## Target lattice parameter b for HfTi3Si3Ge (Pm): a search over share of Ti replaced by Zr

The aim of this search is to find the share of Ti replaced by Zr at which the lattice parameter b of HfTi3Si3Ge (Pm) reaches 3.7059 Å, within 0.0060 Å. Each setting is checked by a calculation with PET-OMAD-S in UPET. Runs are possible only at the following settings: 0, 33.3, 66.7 and 100 %.

A first calculation at 0 % yields 3.6680 Å. With the starting setting at the edge of what is available and its result below the target, the search can only proceed in one direction. It moves to 66.7 %, where the calculation returns 3.7487 Å.

A straight line through the last two runs reaches the target at about 31 %. The nearest available setting is 33.3 %, which gives 3.7022 Å. With this, the target of 3.7059 Å is met within the tolerance, and no further runs are needed.

The following table gathers the runs from the preceding steps, kept in the order in which they were made.

```
share replaced (%)   b (Å)
0                   3.6680
66.7                3.7487
33.3                3.7022
```